Among 11 crystals of space group C2/m, I searched for one whose minimum direct gap is 1.150 eV to within 0.100 eV. Each candidate was calculated separately with PBEsol in VASP 6.6.1. From earlier calculations I already have the mean nearest-neighbour distance for every candidate, as shown in the following table.

```
candidate     mean nearest-neighbour distance (Å)
YSc3In2N6                                   2.264
Ca3Nb4Pb3S16                                2.379
Mg5CdO6                                     2.111
Li5SbO5                                     1.969
RbCu3S2                                     2.424
Sb4N3F3                                     2.186
Si2GeSnO8                                   1.825
SiGe4                                       2.412
HfTi3O8                                     1.958
Li2LaAlO4                                   1.902
Mg3SiGe2N6                                  2.016
```

I guide the choice by a trend seen in earlier results for crystals of space group C2/m: those with a larger mean nearest-neighbour distance mostly have a smaller minimum direct gap. My first calculation was for Mg5CdO6. It gave 2.865 eV. The result is above the target. Next came RbCu3S2, with a larger mean nearest-neighbour distance of 2.424 Å, which gave 0.485 eV. By a linear estimate from the last two results, the target corresponds to a mean nearest-neighbour distance near 2.337 Å. The closest candidate left is Ca3Nb4Pb3S16, at 2.379 Å. It gave 1.481 eV. Since the value exceeds the target, I took SiGe4, whose mean nearest-neighbour distance is larger at 2.412 Å. The result was 0.525 eV. The search closes without a match. Judging by the guiding rule and what I have computed so far, the mean nearest-neighbour distance of the wanted crystal should be between 2.379 Å and 2.412 Å. Among the candidates I have not yet tried, none lies in this window. The nearest value I obtained was Ca3Nb4Pb3S16's, at 1.481 eV.